Dependence of the film height of GeSe (single layer) on the biaxial strain in its plane

Calculations with SevenNet-0, performed in SevenNet, are used to find the biaxial strain in its plane at which GeSe (single layer) has a film height of 2.72 Å, allowing a deviation of 0.01 Å. Calculations are available only at the settings 0, +1.5, +3 and +6 %.

The initial run is made at +3 % and gives 2.66 Å. The first result falls short of the target. To learn which way the value changes, a second run is made at +6 %, and it yields 2.60 Å. A straight line through the last two runs reaches the target at about 0.0 %. The nearest available setting is 0 %, which gives 2.72 Å. At 0 %, the value of 2.72 Å lies within the tolerance, so 0 % is the answer. In total, three runs were needed.

For reference, the runs described above are given below in the order in which they were made.

```
strain (%)  height (Å)
3                 2.66
6                 2.60
0                 2.72
```